The search concerns BaTiO3 (Amm2) and asks which biaxial strain in the (001) plane brings its strain normal to the plane to −0.454 %, within 0.050 %. The answer is obtained from PBE calculations in VASP. Calculations are available only at -1, -0.5, +0.5 and +1 %.

Initially, a run is made at −1 %. It returns 0.532 %. So far the result is too high. It is known that a crystal that is stretched in a plane usually gets thinner across it. The search therefore moves to −0.5 %, and the result there is 0.256 %. A straight line through the two most recent results suggests the target near +0.79 %. The closest available setting is at +1 %, and there the value is −0.462 %. This is within the tolerance of the target, and the search ends here.

The following table gives all runs in the order in which they were made.

| strain (%) | normal strain (%) |
|---|---|
| −1 | 0.532 |
| −0.5 | 0.256 |
| 1 | −0.462 |